### Finding the pressure that gives Ta3SeI7 (P6_3mc) a chosen lattice parameter a

The task here is to find the pressure that brings the lattice parameter a of Ta3SeI7 (P6_3mc) to 7.2845 Å, with a tolerance of 0.0100 Å. The answer comes from calculations with PET-MAD-S 1.6+D3(BJ) using UPET 0.3.1. Calculations are available only at the following settings: 0, 2, 4 and 8 GPa.

At 0 GPa, the first calculation gives 7.5645 Å. The value so far is too high. Since pressure usually shortens the lattice parameters, the next setting should lie on the side this indicates, so we try 2 GPa. It gives 7.4758 Å. A linear estimate from the last two runs puts the target at about 6.3 GPa. The nearest setting we can use is 8 GPa, and it gives 7.2890 Å. This is within the tolerance of the target, so the search ends here.